The task is to find the biaxial strain in its plane at which the band gap of SnPbO2 (single layer) reaches 2.36 eV, within 0.02 eV. This is answered by calculations with PBE in GPAW. The settings for which runs can be made are limited to 0, +1, +2 and +4 %. Values between or beyond these cannot be calculated.

The initial calculation at 0 % yields 2.46 eV.

The first run, at the extreme setting, gave a value that was too high, which leaves only one direction open. The run at +1 % comes next and yields 2.35 eV.

With 2.35 eV at +1 %, the target of 2.36 eV is met. In total, two runs were needed.